Here we search among 11 crystals that contain silicon for one with an effective electron mass of 0.43 mₑ, within 0.01 mₑ. Each candidate is calculated in turn with r2SCAN+rVV10 in VASP 6.6.1. The calculations start from structures that had already been relaxed with PBE.

For each candidate, the band gap is available from previous calculations and is listed below.

| candidate | band gap (eV) |
|---|---|
| Zr5SiN8 (F-43m) | 1.064 |
| HfSi2SnO8 (I-4m2) | 3.199 |
| SiGeO4 (C222_1) | 4.854 |
| Cd2SiSnN4 (Pc) | 0.908 |
| Si2CO6 (C222) | 6.402 |
| SiGeSn2O8 (Pm) | 1.801 |
| SiO2 (P3_121) | 6.129 |
| HfSiSn2O8 (C2) | 3.781 |
| SiGeO4 (P6_3) | 4.632 |
| Mg2SiGeO6 (R3) | 5.089 |
| SiO2 (P6_322) | 5.846 |

Within crystals that contain silicon, earlier results show the band gaps and effective electron masses mostly rising together, with a larger band gap usually meaning a larger effective electron mass. This is what guides our choice.

Starting with SiGeO4 (C222_1), we get 0.59 mₑ. To bring the result down, we choose HfSi2SnO8, whose band gap is smaller at 3.199 eV. The calculation gives 0.43 mₑ. The value agrees with the target within the tolerance, and the search is complete after two runs.